## Finding the right biaxial strain in the (001) plane for a chosen volume per atom in BaPd2As2 (I4/mmm)

We want the biaxial strain in the (001) plane at which BaPd2As2 (I4/mmm) has a volume per atom of 20.95 Å³, to within 0.03 Å³, and we find it with PBEsol calculations in GPAW. The choice is limited to the settings that can actually be calculated, namely 0, +1.2, +2.4 and +3.6 %.

A first calculation at 0 % yields 20.74 Å³. With the current value too low, we can use a simple physical fact. Stretching a crystal usually gives it more volume. Following this, the search moves to +1.2 % and obtains 20.95 Å³. This meets the target of 20.95 Å³ within the tolerance, so no further runs are needed. In all, the search took two runs.